The aim is to find the biaxial strain in the (001) plane at which TiSi2 (Fddd) has a volume per atom of 14.538 Å³, to within 0.050 Å³. Each run uses PBE in VASP. Runs can be performed at -1, 0, +1 and +2 % and at no other settings.

Run one is made at -1 % and gives 13.920 Å³. The current result is too low, and stretching a crystal usually gives it more volume. This points to +1 % as the next setting. The run there gives 14.418 Å³. The value moved toward the target without reaching it, so the search continues to +2 %. There the result is 14.670 Å³. The results for +1 % and +2 %, two neighbouring settings, enclose the target of 14.538 Å³, yet neither is within the tolerance. No setting is found. The best available is +1 %, with 14.418 Å³. Linear interpolation between the two suggests about +1.5 %.